## Which of the crystals of space group P4mm has the wanted formation energy

This part records a search among 13 crystals of space group P4mm for a formation energy of -3.026 eV/atom, within 0.100 eV/atom. Each candidate was calculated on its own with SevenNet-l3i5 in SevenNet 0.13.0.

Earlier calculations give the mean nearest-neighbour distance for all candidates. I list them below.

```
candidate,mean nearest-neighbour distance (Å)
Mg2ZnHgO4,2.097
CdFeNiPb,2.748
NaInO2,2.184
ZrTiPb2O6,2.050
TaNb2Ru2W,2.746
Ba2VBiN4,2.268
SrTaNO2,2.119
Fe2Ni3Ag3,2.532
Co3Ni3Pt2,2.546
Ta3Mo3N4,2.187
SrCaTi2O6,2.034
BaCaTi2O6,2.051
InCuO2,2.060
```

The choice of candidates follows earlier results for crystals of space group P4mm: there, those whose mean nearest-neighbour distance is larger mostly have a formation energy that is higher as well.

For the first candidate, Ta3Mo3N4, I obtained -0.767 eV/atom.

That is too high, so I moved to a crystal with a smaller mean nearest-neighbour distance: SrCaTi2O6, at 2.034 Å. It gave -3.117 eV/atom.

That matches the target of -3.026 eV/atom within the tolerance, which makes this crystal the one sought. The search took two runs.